At which biaxial strain in the (111) plane does the in-plane stress of ZrPtGe (half-Heusler) equal 5.3 GPa, within 0.6 GPa? Calculations with PBEsol in Quantum ESPRESSO settle it. Settings are fixed in advance. They are -2, -1, +1 and +2 %, and runs are possible at these only.

At -2 %, the first calculation gives -6.0 GPa.

The value so far is too low. It is known that more stretching needs more tensile stress. The next setting is therefore -1 %. It gives -2.9 GPa.

The last two runs define a straight line. It meets the target near +1.6 %. The run is made at +2 %, the nearest setting, and gives 5.4 GPa.

That is close enough to 5.3 GPa. No further runs are needed.

The following table gathers every run from the text. Each appears in the order it was made.

```
strain (%),in-plane stress (GPa)
-2,-6.0
-1,-2.9
2,5.4
```